I looked for a crystal among 8 nitrogen-doped crystals with a substitution energy of 2.8 eV, within 0.2 eV, calculating the substitution energy for one candidate at a time with SevenNet-l3i5 in SevenNet 0.13.0.

From earlier calculations, I have the following values of change in volume per atom for the candidates.

```
candidate  crystal structure                                                               defect  change in volume (%)
La3YO6                  P3m1                                            N-doped, cell of 30 atoms                  0.94
K2TaSbO6               Fm-3m                                            N-doped, cell of 40 atoms                  0.74
BaSrTi2O6               Amm2                                            N-doped, cell of 30 atoms                 -0.16
La2O3                  P-3m1    N-doped, +1% biaxial strain in the (0001) plane, cell of 30 atoms                  0.72
TiSiC2                  P3m1  N-doped, −1.5% biaxial strain in the (0001) plane, cell of 32 atoms                 -0.17
Mo2C                   P-31m                                            N-doped, cell of 27 atoms                 -0.07
La3GaO                 Pm-3m                                            N-doped, cell of 35 atoms                  0.54
Hf2S                P6_3/mmc                                            N-doped, cell of 24 atoms                 -1.60
```

I picked the next candidate using a trend seen in earlier results for nitrogen-doped crystals, where those with a larger change in volume per atom mostly also have a higher substitution energy.

The substitution energy of N-doped K2TaSbO6, the first candidate, is 4.8 eV. Since the result exceeds the target, the next candidate has a smaller change in volume per atom. I took N-doped Mo2C (-0.07 %) and obtained -0.6 eV. Drawing a straight line through the two most recent results gives a change in volume per atom of roughly 0.44 %. I therefore calculated N-doped La3GaO (0.54 %), the nearest candidate left, and obtained 2.8 eV. With this result, the crystal meets the target value 2.8 eV, and no further candidates were needed.